For KF (rock salt), the band gap depends on the pressure. Runs with PBEsol in VASP 6.6.1 are used to find where it equals 6.762 eV, within 0.070 eV. The available runs are limited to 0, 5, 10 and 15 GPa.

Starting at 0 GPa, we obtain 6.127 eV. The opening run sat at one end of the range of settings. Its value is too low. This leaves only the settings on one side. The search continues with 5 GPa, which yields 6.733 eV. The result falls within the tolerance around the target. The search is complete after two runs.